The question was which of 16 crystals that contain germanium had a band gap of 7.013 eV, within 0.300 eV. The band gap was calculated with HSE06 in VASP 6.6.1, one candidate at a time.

Before the search, the mean atomic mass of every candidate was available. These values are listed in the table that follows.

| candidate | structure | mean atomic mass (u) |
|---|---|---|
| Ca3GeO | Pm-3m | 42 |
| ZnCu2GeSe4 | I-4 | 73 |
| Ti2PdPtGe2 | P-4m2 | 90 |
| GeSnO4 | I-4 | 43 |
| Si2GeO6 | C2 | 25 |
| Ge2Bi2Te5 | Cm | 133 |
| GeO2 | I-42d | 35 |
| Ge4Te3Se | Cm | 94 |
| Cu4SiGeS6 | P1 | 46 |
| CdGeN2 | Pna2_1 | 53 |
| Ga2GeSe | I-42d | 73 |
| HfGeO4 | I4_1/amd | 53 |
| GeCO4 | I-4 | 25 |
| GeC | wurtzite | 42 |
| Be2Ge | antifluorite | 30 |
| Zn4Ge2SnPbAs8 | C2 | 83 |

In choosing among the candidates, use was made of earlier results for crystals that contain germanium: those with a higher mean atomic mass had mostly shown a smaller band gap. A first calculation, for CdGeN2, gave a band gap of 2.348 eV. Since the result was too low, the search moved to Si2GeO6, a crystal with a lower mean atomic mass of 25 u. Its value was 6.840 eV. The crystal examined last was accordingly the one being looked for.